### Screening crystals that contain oxygen for a given mean nearest-neighbour distance

Question: which of 13 crystals that contain oxygen has a mean nearest-neighbour distance of 1.860 Å, within 0.010 Å? The mean nearest-neighbour distance is calculated with HSE06 in the unnamed plane-wave code, one candidate at a time.

The mean atomic mass is known for all candidates and is given here.

```
candidate               mean atomic mass (u)
CuBiO2 (R-3m)                          76.13
Ba2Fe2Se2Br2O (I4/mmm)                 80.01
TeO3 (R-3c)                            43.90
WO3 (P4/ncc)                           57.96
Zr2TiSiO8 (Cmm2)                       32.20
CaO2 (C2/c)                            24.03
Ba2AlGa3O8 (P3)                        45.63
ZrTiO4 (Pmc2_1)                        33.85
SrSnO3 (R-3c)                          50.87
HfTiO4 (P2_12_12_1)                    48.39
Cu2PbO2 (I4_1/amd)                     73.26
P2SeO2 (I4/mmm)                        34.58
ZrGeO4 (I4_1/a)                        37.98
```

Trend for crystals that contain oxygen: higher mean atomic mass, mostly larger mean nearest-neighbour distance. Used to guide the search. HfTiO4 is calculated first. It gives 1.953 Å. The result is above the target. TeO3 has a lower mean atomic mass (43.90 u) and is tried next. It gives 1.905 Å. A straight line through the last two points meets the target near a mean atomic mass of 39.69 u. Among those left, ZrGeO4 is nearest with 37.98 u. Its result is 1.830 Å. No match found. Going by the results so far and the search rule, the wanted crystal should have a mean atomic mass from 37.98 u to 43.90 u. No untried candidate has a mean atomic mass in this range. The closest result was 1.830 Å, for ZrGeO4.